Picking one of the crystals of four elements by its minimum direct gap

We have 13 crystals of four elements. We want one with a minimum direct gap of 0.98 eV, give or take 0.09 eV. Each candidate is calculated in turn, using rSCAN in VASP. Before we start, here is the formation energy of each candidate, taken from earlier calculations.

```
candidate,formation energy (eV/atom)
AlSbAsN (R3m),0.348
Ag6SbPS6 (R3),-0.189
Zn5TeSeS3 (Imm2),-0.835
ZrHfSe2O2 (Pmm2),-2.479
ScGaIn2N4 (Pm),-0.663
Al3B2As3P2 (R3m),-0.269
TaAlSn2O6 (P4/mmm),-2.348
HfSnPb2O6 (P4mm),-2.288
NaLaZr2O6 (Fm-3m),-3.394
YGaIn2N4 (Pm),-0.620
Sc2SnPbO6 (R-3),-2.629
Al3Ga3In2N8 (Pm),-0.849
Al4Bi2SbAs (P-42m),-0.182
```

Here a rule from crystals of four elements helps. As the formation energy goes up, the minimum direct gap mostly goes down in these crystals. We choose accordingly.

1. Candidate one is HfSnPb2O6, with a result of 3.08 eV.
2. Since the value exceeds the target, the next candidate should have a higher formation energy. This is AlSbAsN, at 0.348 eV/atom, which yields 1.02 eV.

So this is the crystal that matches the target of 0.98 eV. The search ends.